The aim is to find the biaxial strain in the (0001) plane at which the density of ZrB2 (P6/mmm) equals 6.28 g/cm³ to within 0.01 g/cm³. Calculations were performed with PET-MAD-S 1.6 in UPET 0.3.1. The computed settings are restricted to -3.6, -2.4, -1.2 and 0 %.

The initial calculation at 0 % yields 6.09 g/cm³.
The value obtained so far is too low, and stretching a crystal usually lowers its density. The search therefore moved to -2.4 %, where the result is 6.29 g/cm³.
The result agrees with the target of 6.28 g/cm³ within the tolerance, so no further runs were made.